This entry follows a search through 16 crystals of space group Pnma for a volume per atom of 25.3 Å³, within 0.7 Å³. Each candidate is calculated in turn with SevenNet-0, using SevenNet 0.13.0.

The candidates and their known values of mean atomic mass are listed below.

```
candidate  mean atomic mass (u)
SrH2                       29.9
CoWB                       84.5
Fe3C                       44.9
LiMnPO4                    22.4
NaCaAsO4                   28.9
ScHO2                      19.5
CsPbBr3                   116.0
SnS                        75.4
YNiO3                      39.1
NaSbO3                     38.5
VAs                        62.9
FeHO2                      22.2
ZnGeO3                     37.2
GaHO2                      25.7
PtGe                      133.9
CrAs                       63.5
```

For crystals of space group Pnma, earlier results point to a rule: a higher mean atomic mass usually means a larger volume per atom. That guides the choice of candidates.

1. Starting with ZnGeO3, we get 9.7 Å³.
2. Too low. We move to a higher mean atomic mass and try CsPbBr3 (116.0 u), which gives 40.8 Å³.
3. A straight line through the last two results puts the target at a mean atomic mass of about 76.7 u. Of the crystals left, SnS comes nearest (75.4 u) and gives 25.6 Å³.

So this is the crystal we were looking for.